One at a time, candidates from 11 crystals that contain tin are calculated with LDA in GPAW until one shows a band gap of 0.168 eV, within 0.040 eV. Relaxation of the crystal structures had been done with PBE before the present calculations. The following table gives the known mean atomic mass of every candidate.

| candidate | mean atomic mass (u) |
|---|---|
| SiGe4Sn (P3m1) | 72.9 |
| MgSnS2 (P4/mmm) | 51.8 |
| Ta6GaSn (P-6m2) | 159.3 |
| GeSnO4 (Pnc2) | 42.6 |
| GeSnO4 (I4_1md) | 42.6 |
| Zn3Sn5SeS7 (P3m1) | 68.3 |
| SnPbO3 (Amm2) | 74.8 |
| Si3Sn (C2/m) | 50.7 |
| Sn2C (P-3m1) | 83.1 |
| Si5Ge6Sn (Pm) | 57.9 |
| Zr2Si2GeSnN8 (Pm) | 38.7 |

Since earlier results for crystals that contain tin mostly pair a higher mean atomic mass with a smaller band gap, the candidates are chosen accordingly.

The first candidate is Ta6GaSn, whose band gap comes out as 0.000 eV. Too low a result calls for a lower mean atomic mass. The choice falls on Sn2C, whose mean atomic mass is 83.1 u, and it gives 0.000 eV. Since the value is too low, SiGe4Sn is chosen next for its lower mean atomic mass of 72.9 u. It yields 0.000 eV. The value falls short of the target, so the search moves to a lower mean atomic mass, taking Si5Ge6Sn (57.9 u). Its result is 0.155 eV. With 0.155 eV, Si5Ge6Sn meets the target of 0.168 eV. The search took four runs.